## Search over biaxial strain in the (001) plane for a prescribed density of MnCoNi6 (C2/m)

Using MACE with MACE-MPA-0, we determined which biaxial strain in the (001) plane brings the density of MnCoNi6 (C2/m) to 8.672 g/cm³, allowing a deviation of 0.009 g/cm³. Runs are available at -1, -0.5, 0, +0.5 and +1 % and at no other settings.

At 0 %, the calculated value is 8.629 g/cm³. The current value is too low. As stretching a crystal usually lowers its density, the appropriate next setting is -0.5 %, and this yields 8.677 g/cm³. With the target of 8.672 g/cm³ now matched within the tolerance, the search ends after two runs.